The question was at which biaxial strain in the (001) plane the mean nearest-neighbour distance of Ti3NbO8 (C2/m) comes to 1.9816 Å, within 0.0010 Å. I answered it by calculations with PET-OMat-S in UPET. The calculations can only be carried out at -3, -2, -1 and 0 %, so the answer is limited to these settings.

A first run at 0 % gave a value of 1.9900 Å. With the result too high, I relied on the fact that stretching a crystal usually moves its atoms apart. That points towards -2 %, which gave 1.9749 Å. A linear estimate based on the last two runs gives about -1.1 %, so I took the nearest available setting, -1 %. It gave 1.9823 Å. As this is within the tolerance, no further runs were needed. The search took three runs in total.